**Which of the crystals that contain iron has the net spin moment per atom we want**

We search 14 crystals that contain iron for a net spin moment per atom of 1.312 μB, within 0.070 μB, calculating one candidate at a time with PBE in CP2K. Earlier calculations already give the density of states near the Fermi level of each candidate, so we list them here.

| candidate | structure | DOS within 0.2 eV of the Fermi level (states/eV per atom) |
|---|---|---|
| FeCoB2 | Pmn2_1 | 0.6 |
| FeAgSO | R3m | 0.6 |
| Ba2NbFeO6 | P4/mmm | 0.2 |
| InFe3 | Cu3Au type | 0.6 |
| Sr2ZrFeO6 | Fm-3m | 0.4 |
| ScFeGe | P-62m | 0.9 |
| MgFeCo2 | P4/mmm | 1.0 |
| FeCo | WC type | 1.4 |
| FeAuSi2 | Pmn2_1 | 0.2 |
| FeNiW6 | Pm-3 | 0.9 |
| Fe2TeS | P-6m2 | 1.0 |
| FeCoNiPt | Pmmm | 0.7 |
| Fe7Co | Im-3m | 0.7 |
| Fe3Si | Pm-3n | 0.7 |

Here the density of states near the Fermi level helps us. For crystals that contain iron, earlier results show that a higher density of states near the Fermi level mostly means a larger net spin moment per atom, so we pick candidates accordingly.

First up is Sr2ZrFeO6. It comes out at 0.200 μB. Too low. We move to a higher density of states near the Fermi level and take ScFeGe, whose density of states near the Fermi level is 0.9 states/eV per atom. It gives 0.696 μB. The result is below the target, so we go for a higher density of states near the Fermi level. With MgFeCo2, at 1.0 states/eV per atom, we get 1.310 μB. Here we find it: this is the crystal we are after.